**Determination of the strain along [100] under uniaxial stress required for a target transverse strain in BaSrAl8 (Cmmm)**

The strain along [100] under uniaxial stress at which the transverse strain of BaSrAl8 (Cmmm) reaches 0.208 %, within 0.030 %, was determined from PBE calculations performed with VASP. No runs are possible at settings other than -1.6, -0.8, +0.8 and +1.6 %.

The first calculation, performed at -1.6 %, yielded 0.306 %. The value obtained so far was too high. Since a crystal that is stretched in one direction usually shrinks across it, the search moved to -0.8 %, which gave 0.152 %. Although the target of 0.208 % is bracketed by the results for the neighbouring settings -1.6 % and -0.8 %, both deviate from it by more than the tolerance. The best agreement is found for -0.8 %, with 0.152 %. By linear interpolation, the target would be reached at roughly -1.09 %.